Finding the biaxial strain in the (0001) plane that gives PtRu (R-3m) a chosen volume per atom

The aim here is a volume per atom of 14.52 Å³ for PtRu (R-3m), to within 0.01 Å³, by adjusting the biaxial strain in the (0001) plane. Each trial is a calculation with TPSS in VASP 6.6.1. Only the following settings can be computed: -0.5, 0, +0.5 and +1 %.

The search opens at 0 %, with a result of 14.42 Å³.

With the current result too low, physics offers a clear hint: stretching a crystal usually gives it more volume. Following that hint, the search moves to +0.5 %, which gives 14.52 Å³.

This is close enough to the target of 14.52 Å³, so the search stops after two runs.